# Looking through crystals that contain cobalt for the required volume per atom

This search covers 8 crystals that contain cobalt. The target is a volume per atom of 13.4 Å³, with a tolerance of 0.1 Å³, and I calculate the candidates singly with rSCAN in GPAW 26.7.0.

The candidates are listed below with their known values of mean atomic mass.

| candidate | structure | mean atomic mass (u) |
|---|---|---|
| Lu2CoRu5B4 | Cmmm | 80 |
| InCoNi | P3m1 | 77 |
| ZrGa5Co | P4/mmm | 71 |
| CoSi | P2_13 | 44 |
| LuGa5Co | P4/mmm | 83 |
| ZrCo2 | cubic Laves | 70 |
| AlCo2Ge2 | P-3m1 | 58 |
| CoPdGe2 | Pmn2_1 | 78 |

Earlier results for crystals that contain cobalt show that those with a higher mean atomic mass mostly have a larger volume per atom, and I used this to guide my choice. First I calculated InCoNi, and the volume per atom is 14.6 Å³. Above target, so the next candidate is ZrCo2, with a lower mean atomic mass of 70 u. It gives 13.3 Å³. This crystal meets the target of 13.4 Å³, and I stopped the search here.